### The strain along [100] under uniaxial stress that gives SiO2 (rutile) a chosen band gap

For SiO2 (rutile), the band gap depends on strain along [100] under uniaxial stress. The aim is a value of 5.378 eV, within 0.010 eV. The calculations are done with PBEsol in VASP. The settings at which a calculation may be performed are restricted to -3, -2, -1 and 0 %.

At 0 %, the first run yields 5.318 eV. The first run used a setting at one end of the range. Its result was too low. Only settings on one side remain. The next run uses −2 %. It gives 5.444 eV.

Draw a straight line through the last two results. It meets the target near −1.0 %. The closest setting is −1 %, which gives 5.375 eV. This is within the tolerance. The search ends here.